Finding the biaxial strain in the (0001) plane that gives ScAlGa2O6 (R3) a chosen band gap

At what biaxial strain in the (0001) plane does the band gap of ScAlGa2O6 (R3) reach 3.41 eV, to within 0.05 eV? We answer this with calculations using PBE in VASP. The choice is restricted to -3, -1.5, 0, +1.5 and +3 %, since these are the only settings at which a run can be made.

The first run, at 0 %, gives 3.67 eV.

Too high, then. One point says nothing about direction, so we add a run at -1.5 % and obtain 3.87 eV.

A linear estimate from the last two runs puts the target near +1.9 %. The nearest setting we can use is +1.5 %, and it gives 3.41 eV.

This meets the tolerance, and no further runs are needed.